## Control of the maximum zone-centre vibration frequency of TiO2 (P6_222) through the share of Ti replaced by Sn

At what share of Ti replaced by Sn does the maximum zone-centre vibration frequency of TiO2 (P6_222) come to 974 cm⁻¹, within 5 cm⁻¹? Calculations with PBEsol in VASP provide the answer. I could run the calculations only at the following settings: 0, 33.3, 66.7 and 100 %.

I began at 66.7 %, which gave 940 cm⁻¹.

As the result was below the target and its direction of change was not yet known, I tried 0 % next and obtained 975 cm⁻¹.

This falls within the tolerance, and the search was complete.